# Screening of crystals of space group P1 for a target density

Calculations with PBE in the unnamed plane-wave code were run one candidate at a time to find which of 14 crystals of space group P1 gives a density of 6.5 g/cm³ within 0.5 g/cm³. The mean atomic mass was known for each candidate in advance:

| candidate | mean atomic mass (u) |
|---|---|
| HfO2 | 70 |
| Rb | 85 |
| Zn4Al3Si9 | 37 |
| Zr7O16 | 39 |
| Zr3Ti3TaRe5 | 127 |
| In8O11 | 58 |
| WCl4F2 | 52 |
| CuAu2Rh5 | 122 |
| Al3GaIn3B3N10 | 33 |
| Cu5Au2Ir3 | 129 |
| K2NaBCl6 | 32 |
| Al3Ga5In2Tl2N12 | 52 |
| Be2H3 | 4 |
| Al5GaAs6 | 55 |

Among crystals of space group P1, earlier data showed mean atomic mass and density mostly rising together: a higher mean atomic mass usually meant a higher density. Candidates were picked accordingly.

Run one was done for Zr3Ti3TaRe5 and gave 12.5 g/cm³.

With the result too high, the search moved to a lower mean atomic mass: HfO2 (70 u), which gave 10.2 g/cm³.

Too high. The next candidate, Zr7O16, had a lower mean atomic mass (39 u) and gave 5.1 g/cm³.

Since the value fell short of the target, WCl4F2 was chosen for its higher mean atomic mass of 52 u. The result was 2.6 g/cm³.

With WCl4F2, the value moved away from the target even though the mean atomic mass suggested otherwise. The search continued with this in mind. To bring the value up, a higher mean atomic mass was needed. In8O11, at 58 u, was calculated and returned 6.9 g/cm³.

The requirement was met, and no further crystals were examined.